MACE-MPA-0 calculations in MACE 0.3.16 are used to find the strain along [001] under uniaxial stress at which the mean nearest-neighbour distance of LaC2 (I4/mmm) equals 1.750 Å to within 0.001 Å. Runs are available at -0.8, 0, +0.8 and +1.6 % and at no other settings.

The first run, at 0 %, gives 1.741 Å. The value obtained so far is too low. Since stretching a crystal usually moves its atoms apart, the next run uses +1.6 %, which gives 1.760 Å.

At +0.8 %, the available setting closest to the linear estimate of +0.76 % from the last two runs, the result is 1.750 Å. That is within the tolerance, and the search stops here, after three runs in total.